Which of 10 crystals of the WC type reaches a minimum optical phonon frequency of 57.5 cm⁻¹, within 10.0 cm⁻¹? To answer this, I computed the minimum optical phonon frequency of one candidate at a time with CHGNet 0.3.0 in the chgnet package.

The following table gives the previously calculated volume per atom for each candidate.

```
candidate  volume per atom (Å³)
InHg                       27.4
TaN                        10.9
MoP                        14.6
NbN                        11.1
ZnIn                       22.2
WC                         10.6
MgIn                       24.0
WP                         14.4
WN                         10.4
VN                          8.6
```

I chose candidates using a trend seen in earlier results for crystals of the WC type: those with a larger volume per atom mostly have a lower minimum optical phonon frequency. My first calculation was for MoP, giving 256.2 cm⁻¹. The result lies above the target, which calls for a larger volume per atom. I took MgIn, at 24.0 Å³, and its calculation gave 60.2 cm⁻¹. This crystal is therefore the one I was looking for.